Search over uniaxial strain along z for a target volume per atom in Hf (hcp)

We want to know the uniaxial strain along z at which Hf (hcp) has a volume per atom of 22.93 Å³, to within 0.03 Å³. The runs below were done with r2SCAN in the unnamed plane-wave code. Calculations are available only at the following settings: 0, +0.5, +1, +1.5, +2, +2.5 and +3 %.

The search begins with a run at +3 %. The result is 23.03 Å³. Given that the value is too high and that stretching a crystal usually gives it more volume, the appropriate next setting is +1.5 %. It yields 22.70 Å³. The last two runs, joined by a straight line, point to about +2.55 %. The nearest available setting is +2.5 %. It gives 22.92 Å³. With this result the target of 22.93 Å³ is met, and the search ends.